### The band gap of crystals of three elements: a screening

Among 15 crystals of three elements, we look for one that reaches a band gap of 2.693 eV, within 0.200 eV, calculating each candidate with B3LYP in VASP. A relaxation with PBE precedes these calculations and supplies the structures.

For every candidate, we already know the mean atomic mass, listed here:

| candidate | structure | mean atomic mass (u) |
|---|---|---|
| HfTiO4 | I-4m2 | 48.39 |
| KCuCl2 | P4/mmm | 43.39 |
| GaIn3N4 | P-43m | 58.78 |
| CdHgS2 | P3m1 | 94.28 |
| K2BrCl | P4/mmm | 48.39 |
| Si2N2O | Cmc2_1 | 20.04 |
| Y2TiO5 | Cmcm | 38.21 |
| SiGeO4 | P2_12_12 | 27.45 |
| GaIn3P4 | P-43m | 67.26 |
| Sc5In3N8 | Pmm2 | 42.58 |
| SrTiO3 | cubic perovskite | 36.70 |
| GaCuSe2 | I-42d | 72.80 |
| Mg4Te3Se | Cm | 69.87 |
| ScBiO3 | P3m1 | 60.39 |
| NaCuCl2 | P4/mmm | 39.36 |

The choice follows a trend from earlier results for crystals of three elements: those with a higher mean atomic mass mostly have a smaller band gap.

We begin with KCuCl2 and obtain 2.481 eV. Too low, so we pick a crystal with a lower mean atomic mass, namely Sc5In3N8 at 42.58 u. It yields 2.426 eV. Sc5In3N8 does not follow the rule of thumb: its result lies further from the target, so more than the mean atomic mass matters. A lower mean atomic mass should raise the value, so we try NaCuCl2 (39.36 u) and find 2.549 eV. That matches the target of 2.693 eV, and the search stops after three runs.